Calculations with PBE in GPAW 26.7.0 are used to find the pressure at which Mg2AsBr (R3m) has a mean nearest-neighbour distance of 2.5482 Å, to within 0.0050 Å. The choice is limited to 0, 2, 4, 6 and 8 GPa, because runs were possible only at these settings.

At 0 GPa, the first calculation gives 2.5803 Å. Up to this point the value was too high. It is known that pressure usually brings the atoms closer together, so the search moved to 2 GPa and obtained 2.5472 Å.

This meets the target within the tolerance, which ended the search. By interpolation between the runs, exactly 2.5482 Å corresponds to about 1.94 GPa.